**Picking a crystal from crystals of three elements by its minimum direct gap**

In this example we had 16 crystals of three elements and wanted to find one with a minimum direct gap of 0.98 eV, within 0.10 eV. We calculated the minimum direct gap with WC in SIESTA, one candidate at a time. Earlier calculations had given us the formation energy for each candidate. The table below lists them.

| candidate | structure | formation energy (eV/atom) |
|---|---|---|
| Al5AsP4 | I-4m2 | -0.5786 |
| TlPbI3 | Cmcm | -0.8632 |
| ScCuS2 | P3m1 | -1.4510 |
| Zn5SeS4 | Cm | -0.7757 |
| Cd2SiO4 | I4/mmm | -1.7271 |
| Ga6AsP5 | C222 | -0.3816 |
| LiAg2Br3 | Cmmm | -0.8474 |
| NbFeSb | half-Heusler | -0.3221 |
| LiCu7O4 | P2/m | -0.5889 |
| NaAgO | I4/mmm | -0.8422 |
| SrZrO3 | R-3c | -3.4821 |
| Mg3ZnF8 | C2/m | -3.3273 |
| TaFeSb | half-Heusler | -0.2632 |
| HfWO5 | I4mm | -2.6930 |
| NaSbSe2 | R-3m | -0.6905 |
| VFeSb | half-Heusler | -0.1679 |

We used a trend seen in earlier results for crystals of three elements: those with a higher formation energy mostly had a smaller minimum direct gap. This guided which candidate we picked.

The search started with Zn5SeS4. The calculation gave 1.95 eV. We were above the target. Following the rule of thumb, we tried VFeSb, whose formation energy of -0.1679 eV/atom is higher. The result was 0.91 eV. This was the crystal we had been looking for, so the search stopped here.